GaAs (zinc blende): which thickness of a film with (110) faces gives an electron affinity of 3.95 eV, to within 0.02 eV? Calculations with HSE06@PBE in GPAW 26.7.0 should answer this. Geometries: taken from a prior relaxation with PBEsol. Calculations are limited to the settings 6, 10.1, 14.1 and 18.1 Å.

Starting at 18.1 Å gives 3.80 eV.

A value below the target at the end of the range leaves only one direction open. The run with 10.1 Å comes next and gives 3.96 eV. That meets the target of 3.95 eV within tolerance. No further runs needed.